At which pressure does the density of GeSn2 (P-3m1) reach 5.825 g/cm³, within 0.020 g/cm³? Calculations with r2SCAN in VASP are used to find out. For this, the options are 0, 1.5, 3 and 4.5 GPa, with nothing outside that list.

We start at 0 GPa, which gives 5.529 g/cm³. The current value is too low. It is known that pressure raises the density, so 3 GPa is the sensible next setting. It gives 5.831 g/cm³. Close enough to 5.825 g/cm³, so no further runs are needed.